**Finding the thickness of a film with (100) faces that gives ZnGeN2 (Pna2_1) a chosen band gap**

The aim is to find the thickness of a film with (100) faces at which ZnGeN2 (Pna2_1) has a band gap of 1.21 eV, within 0.02 eV. Method: PBEsol in GPAW. Calculations can be done at 5.4, 8.2, 10.9 and 13.6 Å and at no other setting.

The first run, at 13.6 Å, gives 1.12 eV. Starting at the extreme setting left a value that is too low. Every remaining setting lies on one side. The next run uses 8.2 Å and gives 1.20 eV. Close enough to the target. Search finished after two runs.